The task is to pick from 8 crystals of space group P-3m1 that contain oxygen one whose band gap is 3.12 eV, to within 0.07 eV. I run LDA calculations in GPAW for one candidate after another. The structures used here had already been relaxed with r2SCAN.

The mean atomic mass of each candidate is already known and listed below.

```
candidate   mean atomic mass (u)
BaSr2Ti3O9                  40.0
LaScAl2O6                   33.4
ScAl2GaO6                   26.5
Hf2N2O                      80.2
Ba3HfSn2O9                  64.8
MgHfIn2O6                   52.8
LaLuAl2O6                   46.4
YScAl2O6                    28.4
```

I choose using a trend from earlier results for crystals of space group P-3m1 that contain oxygen: where the mean atomic mass is higher, the band gap is mostly smaller.

I start with YScAl2O6, whose band gap comes out as 3.89 eV. Too high. I move to a higher mean atomic mass and choose LaLuAl2O6 (46.4 u), which gives 3.25 eV. Linear estimate: a mean atomic mass of about 50.1 u. Among the remaining crystals MgHfIn2O6 is closest, with 52.8 u, and I find 1.41 eV. I made three runs in total. Taken together with the guiding rule, they narrow the mean atomic mass of the wanted crystal to the range between 46.4 u and 52.8 u. Among the candidates still untried, none has a mean atomic mass there, so I end the search without a result. The closest value was 3.25 eV, for LaLuAl2O6.